Goal: among 9 crystals of three elements, find one with an effective hole mass of 0.60 mₑ within 0.02 mₑ. The effective hole mass is computed with PBE+D3(BJ) in VASP for one candidate after another. I collected the band gap of the candidates from earlier calculations in the following table.

| candidate | structure | band gap (eV) |
|---|---|---|
| LiAsI4 | C2/m | 1.4 |
| Ga4As3P | Cm | 0.7 |
| Sb4Te3S3 | P2_1/m | 0.4 |
| Al2SbAs | Pmc2_1 | 0.9 |
| Al2AsP | R3m | 1.3 |
| W4S3O5 | Cm | 1.1 |
| Hf3PtS8 | P2/m | 0.9 |
| Hf3SnS8 | P-3m1 | 0.9 |
| HfNCl | R-3m | 2.2 |

Earlier results for crystals of three elements show that those with a larger band gap mostly have a larger effective hole mass. I used this to guide the choice. Starting with LiAsI4, I obtain an effective hole mass of 0.86 mₑ. That is too high, so the next candidate should have a smaller band gap. I chose Al2SbAs, whose band gap is 0.9 eV. It gives 0.25 mₑ. Linear estimate from the last two results: a band gap of about 1.2 eV. Nearest remaining candidate: W4S3O5, with 1.1 eV. Result: 0.60 mₑ. That matches the target of 0.60 mₑ, and the search ends after three runs.